**Searching crystals that contain silicon for a target density**

Among 13 crystals that contain silicon, which one comes to a density of 4.0 g/cm³, within 0.2 g/cm³? To find out, PET-OMAD-S calculations are run in UPET 0.3.1, one crystal at a time.

For every candidate the mean atomic mass is known in advance. It is given in the table below.

```
candidate              mean atomic mass (u)
WMoSi4 (P2)                            65.4
Si3Ge2PbC2 (P3m1)                      57.6
HfSiGeN4 (I2_12_12_1)                  47.9
Ti3W3Si4 (Amm2)                        80.7
ZrTi2TaSi4 (Pmmm)                      60.0
HfV2Si3 (Cmmm)                         60.8
Mg6SiGe2 (Immm)                        35.5
Si8Sn3C (Cm)                           49.4
FePdSi4 (R-3m)                         45.8
Si4Ge3C (Amm2)                         42.8
HfNb3Si2C6 (P3m1)                      48.8
Si3Ge7C2 (Cm)                          51.4
LaAlAu3Si (P2/m)                      130.8
```

In previous results for crystals that contain silicon, the density is mostly higher when the mean atomic mass is higher. That trend guides which candidate to try.

For LaAlAu3Si, the first candidate, the result is 11.5 g/cm³. Too high, so a lower mean atomic mass is wanted next. Si3Ge2PbC2, with 57.6 u, gives 5.9 g/cm³. Above the target. Next is Mg6SiGe2, with a mean atomic mass of 35.5 u, which is lower. The calculation gives 2.8 g/cm³. The linear estimate from the last two results is a mean atomic mass of about 44.1 u. The closest remaining candidate is Si4Ge3C (42.8 u). It gives 3.9 g/cm³. The result is within the tolerance. This is the crystal we were searching for.